We search 14 crystals of space group P4/mmm for a bulk modulus of 202.92 GPa, allowing 5.00 GPa. The candidates are calculated one after another with MACE-MPA-0, using MACE. For each candidate the volume per atom is already known from earlier calculations:

| candidate | volume per atom (Å³) |
|---|---|
| In2CoNi | 15.4 |
| HfCrN2 | 10.4 |
| Fe5Co3Pt2 | 12.7 |
| MnFe2Pd9 | 15.0 |
| Al4CuIr | 16.7 |
| Ba4Zr2HfSnO12 | 15.1 |
| Mn3Cu5Ag2 | 14.0 |
| Ti2GePbO6 | 12.2 |
| Hf3NbO8 | 10.8 |
| NbCo6Mo | 12.0 |
| La4BiSbO4 | 23.2 |
| CoIrSi4 | 14.2 |
| KYNb2O6 | 13.2 |
| BaCaNb2O6 | 13.7 |

Earlier results for crystals of space group P4/mmm show that those with a larger volume per atom mostly have a lower bulk modulus. This guides the choice.

For the first candidate, MnFe2Pd9, the calculation gives 159.78 GPa. The result is below the target. We therefore turn to a crystal with a smaller volume per atom, namely Ti2GePbO6 (12.2 Å³), and obtain 166.11 GPa. Since the value is too low, we choose HfCrN2, whose volume per atom is smaller, at 10.4 Å³. Its result is 223.45 GPa. A linear estimate based on the last two results points to a volume per atom of about 11.0 Å³. We take Hf3NbO8, whose volume per atom of 10.8 Å³ is closest among those left, and get 264.91 GPa. The result for Hf3NbO8 moved away from the target, against the rule of thumb, so the volume per atom is not all that counts. The search continues. To bring the value down, we pick a crystal whose volume per atom is larger: NbCo6Mo, at 12.0 Å³. The result is 205.64 GPa. The search is therefore complete after five runs, and this crystal is the answer.